### Which isotropic strain gives BaS (rock salt) the pressure we want

The question is at which isotropic strain the pressure of BaS (rock salt) reaches 3.85 GPa, within 0.30 GPa. I answered it with PBE calculations in the unnamed plane-wave code. Any run would have to use one of -3, -2.5, -2, -1, -0.5, +0.5, +1.5, +2 and +3 %.

I started at +2 %. That gives -2.18 GPa. Right now the value is too low. Since compressing the lattice raises the pressure, I moved to -1 %. The value there is 1.34 GPa. A straight line through the last two runs reaches the target at about -3.14 %. The nearest available setting is -3 %, which gives 4.67 GPa. Drawing a straight line through the last two points puts the target near -2.51 %. The nearest setting I can use is -2.5 %. It gives 3.75 GPa. This is close enough to 3.85 GPa. The search ends after four runs.